The task is to find, among 8 crystals of space group Cmmm that contain palladium, a crystal whose maximum atomic spin moment is 0.666 μB within 0.100 μB. Each candidate is computed in turn with LDA in SIESTA 5.4.2. The crystal structures used here had previously been relaxed with PBEsol.

For each candidate, the density of states near the Fermi level from earlier calculations is listed here.

```json
[
  {"candidate": "Ni2PdPt", "DOS within 0.2 eV of the Fermi level (states/eV per atom)": 1.661},
  {"candidate": "MnFePdPt", "DOS within 0.2 eV of the Fermi level (states/eV per atom)": 1.064},
  {"candidate": "Ni3Pd", "DOS within 0.2 eV of the Fermi level (states/eV per atom)": 1.684},
  {"candidate": "MnCo2Pd5", "DOS within 0.2 eV of the Fermi level (states/eV per atom)": 1.071},
  {"candidate": "Fe2PdPt", "DOS within 0.2 eV of the Fermi level (states/eV per atom)": 0.662},
  {"candidate": "MnNi2Pd2Pt3", "DOS within 0.2 eV of the Fermi level (states/eV per atom)": 1.440},
  {"candidate": "Co3Pd", "DOS within 0.2 eV of the Fermi level (states/eV per atom)": 1.186},
  {"candidate": "Fe3Pd", "DOS within 0.2 eV of the Fermi level (states/eV per atom)": 1.069}
]
```

Here we rely on earlier results for crystals of space group Cmmm that contain palladium, in which a higher density of states near the Fermi level mostly goes together with a smaller maximum atomic spin moment.

To start, we take Fe3Pd, which gives 2.659 μB.

To bring the result down, the search picks a crystal with a higher density of states near the Fermi level: Ni2PdPt (1.661 states/eV per atom). It gives 0.703 μB.

With this crystal the search ends after two runs.